**Films that contain aluminium: screening by ionisation energy**

Goal: find, among 9 films that contain aluminium, a crystal whose ionisation energy is 5.9 eV within 0.1 eV. Calculations use PBE0@PBE in GPAW, one candidate at a time. Before these calculations, all crystal structures had been relaxed with PBE. From earlier runs, the band gap of each candidate is as follows.

```
candidate           crystal structure                   film  band gap (eV)
AlAgSeS(010)                       Cc                  8.3 Å            3.5
Al2Ga2InAs5(010)                   Cm                  6.2 Å            1.7
AlGa3BP5(100)                       –  9 Å, B at the surface            2.2
AlH3(11-20)                      R-3c                  9.0 Å            3.7
InAlN2(11-20)                    P3m1                 10.0 Å            2.6
Al2GaB3P3N3(10-10)               P31m                 14.3 Å            2.8
AlGa2P3(010)                     Imm2                 17.5 Å            2.5
AlP(110)                  zinc blende                  9.7 Å            2.3
AlGa2P2N(100)                    Imm2                  5.5 Å            1.8
```

Within films that contain aluminium, earlier results mostly pair a larger band gap with a higher ionisation energy. The selection follows this. The search starts with InAlN2(11-20), whose ionisation energy comes out at 6.4 eV. Too high. Next is AlGa2P2N(100), which has a smaller band gap (1.8 eV), giving 5.9 eV. Close enough to 5.9 eV. This crystal is the one, found after two runs.